The aim was to find which of 11 films with (010) faces had an electron affinity of 2.576 eV, within 0.100 eV. The electron affinity was calculated for one candidate at a time with PBE0@PBE in GPAW. The crystal structures had been relaxed with PBE beforehand.

Values of the band gap from earlier calculations are given below for all candidates.

```
candidate       crystal structure                    film  band gap (eV)
GeO2(010)                    Pbcn                   5.4 Å           3.93
Al2AsP(010)                    Cm                  17.9 Å           2.38
MgBe3O4(010)                   Cm                   5.7 Å           6.48
Ge5Te3SeS(010)                 Cm                   4.1 Å           2.07
AlGa2P3(010)                 Imm2                  17.5 Å           2.52
BaSeS(010)                     Cc                   7.4 Å           2.73
Ca2HF3(010)                     –   8 Å, H at the surface           5.46
Li2AgBr3(010)                C2/m                   6.0 Å           4.79
AlGa4As5(010)                  Cm                   8.2 Å           2.42
SnPb2SeS2(010)                 Cm                   4.3 Å           2.74
Ga4Se5S(010)                    –  12 Å, S at the surface           2.86
```

Earlier results for films with (010) faces showed that those with a larger band gap mostly had a smaller electron affinity. This guided the choice of candidates.

The first candidate was Ca2HF3(010), with an electron affinity of 1.116 eV. This was too low, so a crystal with a smaller band gap came next: Ga4Se5S(010), whose band gap was 2.86 eV. It gave 3.638 eV. By a straight line through the last two points, the target lay at a band gap of about 3.95 eV. Among the remaining candidates GeO2(010) was nearest (3.93 eV) and gave 5.572 eV. Against the rule of thumb, GeO2(010) took the result further from the target. The band gap was clearly not the only factor, and the search continued. Being too high, the result pointed to a larger band gap. Li2AgBr3(010) (4.79 eV) was calculated next and gave 2.642 eV. That result was within the tolerance, and the search among the crystals ended with this one.